**ScSb (rock salt): finding the share of Sb replaced by As that gives the wanted transverse speed of sound**

At what share of Sb replaced by As does the transverse speed of sound of ScSb (rock salt) come to 2.71 km/s within 0.04 km/s? I determined this with PBEsol calculations in VASP. The available runs cover 0, 25, 50, 75 and 100 % and nothing in between.

I start at 100 % and get 3.37 km/s. My first run used a setting at one end of the available range, and the value came out too high. That left only the settings on one side. I ran 50 % next, and it gave 2.91 km/s. The linear estimate from the last two points is 28 %. I take 25 % as the nearest available setting. It gives 2.70 km/s. That is within the tolerance, so I ended the search here after three runs.